Which of 13 crystals that contain nickel has a density of 15.929 g/cm³, within 0.400 g/cm³? We calculate the density one candidate at a time with PBEsol in the unnamed plane-wave code.

The table lists the mean atomic mass of each candidate, which is already known.

| candidate | mean atomic mass (u) |
|---|---|
| In3NiCu (P3m1) | 93.3 |
| Al2Ni9Ge (P4/mmm) | 54.6 |
| Fe3CoNi8 (Pmmm) | 58.0 |
| LaNiBi (half-Heusler) | 135.5 |
| Y2MnCo2Ni (Pmna) | 68.2 |
| Ta8Ni3Pt (I4/m) | 151.6 |
| La2NiSiSe6 (P4/mmm) | 83.8 |
| Al2NiPt5 (I4/mmm) | 136.0 |
| SrNi2Ge2 (I4/mmm) | 70.1 |
| CoNiSi4 (R-3m) | 38.3 |
| CrNi3 (I4/mmm) | 57.0 |
| MnNi2Sn (Heusler) | 72.8 |
| La2AlGaNi8 (P-6m2) | 70.3 |

We choose candidates using a trend from earlier results for crystals that contain nickel: where the mean atomic mass is higher, the density is mostly higher. First comes MnNi2Sn, with a result of 9.128 g/cm³. Since the value is too low, we try Ta8Ni3Pt, which has a higher mean atomic mass (151.6 u). It gives 15.978 g/cm³. So this crystal is the one we look for, found after two runs.